# On the choice of strain along [0001] under uniaxial stress that gives AlGaIn2O6 (P-6m2) a desired mean nearest-neighbour distance

The question here is at which strain along [0001] under uniaxial stress the mean nearest-neighbour distance of AlGaIn2O6 (P-6m2) reaches 1.985 Å, within 0.001 Å, and calculations with PBE in VASP 6.6.1 are used to answer it. Only the settings 0, +1, +2 and +3 % are open to calculation, which means that the value in question has to be located within this fixed set.

We begin at +2 %, where the calculation gives 1.997 Å. It is known that stretching a crystal usually moves its atoms apart. With the current value too high, this fixes the side on which the search must continue, and the run with 0 % returned 1.985 Å. That meets the target. The setting sought is 0 %, with a result of 1.985 Å, found in two runs.